Pressure and the density of W (bcc)

This section asks one question. What pressure gives W (bcc) a density of 19.9 g/cm³, within 0.1 g/cm³? Runs with revTPSS in VASP 6.6.1 settle it. The available settings are 0, 5, 10 and 15 GPa. No others can be used.

First, a run at 0 GPa. It gives 19.3 g/cm³. The current result is too low. Because pressure raises the density, the search turned to 5 GPa, which gave 19.6 g/cm³. A straight line through the last two runs reaches the target at about 10.0 GPa. The nearest available setting is 10 GPa. It gives 19.9 g/cm³. This is within the tolerance, and the search ends.

The runs are collected below in the order in which they were done.

```
pressure (GPa)  density (g/cm³)
0                          19.3
5                          19.6
10                         19.9
```